Tuning the volume per atom of Nb2WMoS8 (Pmm2) through the biaxial strain in the (010) plane

The aim is to find the biaxial strain in the (010) plane at which Nb2WMoS8 (Pmm2) has a volume per atom of 19.05 Å³, to within 0.04 Å³. Each run uses rev-vdW-DF2 in VASP. No setting other than 0, +1, +2 and +3 % is available for a run.

Run one is made at 0 % and gives 18.26 Å³.

It is established that stretching a crystal usually gives it more volume. With the value so far too low, the search continues at +1 %. The result is 18.52 Å³.

The last two runs, joined by a straight line, meet the target near +3.0 %. Of the available settings, +3 % is closest. It gives 19.03 Å³.

This meets the tolerance. The search is complete.